# Finding a suitable band gap among crystals of space group C2/m that contain oxygen

We have 11 crystals of space group C2/m that contain oxygen and want one with a band gap of 1.02 eV, within 0.10 eV. The band gap is calculated for one candidate at a time, with PBE+D3(BJ) using CP2K.

The following table shows the mean nearest-neighbour distance of the candidates, as found in earlier calculations.

| candidate | mean nearest-neighbour distance (Å) |
|---|---|
| Mg2As2O7 | 1.779 |
| Bi4PBrO4 | 2.442 |
| BaBiO3 | 2.298 |
| In2Ge2O7 | 1.838 |
| Ga2O3 | 1.888 |
| LiPH2O2 | 1.541 |
| Bi4SbBrO4 | 2.526 |
| Li2MgGeO4 | 1.981 |
| ZnGeO3 | 1.874 |
| BaCa3O4 | 2.402 |
| Sr2SnPbO6 | 2.182 |

In earlier results for crystals of space group C2/m that contain oxygen, the mean nearest-neighbour distance and the band gap have mostly moved in opposite directions, so that a larger mean nearest-neighbour distance usually means a smaller band gap. We follow this pattern when choosing the next candidate. We begin with Bi4PBrO4. Its band gap comes out as 0.20 eV. As the value falls short of the target, a crystal with a smaller mean nearest-neighbour distance is chosen next. This is BaBiO3, at 2.298 Å, and the result is 0.00 eV. Contrary to the rule of thumb, BaBiO3 takes us further from the target. This shows that the mean nearest-neighbour distance is not the only thing that matters, and we go on. As the value falls short of the target, a crystal with a smaller mean nearest-neighbour distance is chosen next. This is Li2MgGeO4, at 1.981 Å, and the result is 3.27 eV. Joining the last two results with a straight line points to a mean nearest-neighbour distance near 2.199 Å. The closest remaining candidate is Sr2SnPbO6, at 2.182 Å, which yields 0.96 eV. With this result the search ends: this crystal is the one that was looked for.